# Finding the share of Ru replaced by Ir that gives RuSe2 (Pa-3) a target formation energy

For RuSe2 (Pa-3), I want the share of Ru replaced by Ir that puts the formation energy at −0.2858 eV/atom, within 0.0100 eV/atom. The runs use PBEsol in GPAW 26.7.0. I could only run the calculations at 0, 25, 50, 75 and 100 %.

The first run, at 75 %, gives −0.3372 eV/atom.

That is too low, and from one run I cannot tell which way to go, so I make a second run at 50 %. It gives −0.3935 eV/atom.

The last two runs, joined by a straight line, point to about 98 %. I take 100 % as the nearest setting and obtain −0.2876 eV/atom.

With this, the search is done. The result is within the tolerance, and it took three runs.